# Finding the pressure that gives Al3Co2Ag (Cm) a target volume per atom

We want to find the pressure at which Al3Co2Ag (Cm) has a volume per atom of 12.86 Å³, to within 0.02 Å³, using PBEsol in CP2K. Because runs can only be done at 0, 1.5, 3 and 4.5 GPa, the question has to be settled at one of these settings.

A first run at 0 GPa comes out at 13.23 Å³. Our current value is too high. Physics points the way here: pressure lowers the volume per atom. Following that, we moved to 3 GPa and obtained 12.97 Å³. A linear estimate based on the last two runs suggests about 4.3 GPa, so the next run is at 4.5 GPa, which comes out at 12.85 Å³. With that, the result sits within the tolerance of the target, and the search closes after three runs.